## Volume per atom of Si6Ge5C (P3m1) as a function of biaxial strain in the (0001) plane

Target: a volume per atom of 21.391 Å³ for Si6Ge5C (P3m1), within 0.030 Å³. Setting: biaxial strain in the (0001) plane. Method: GFN1-xTB in tblite. The available settings are limited to -0.8, 0, +0.8 and +1.6 %.

First up is 0 %, giving 20.945 Å³. +1.6 % comes next, because the value is too low and stretching a crystal usually gives it more volume. This run gives 21.383 Å³. That falls within tolerance, which finishes the search in two runs.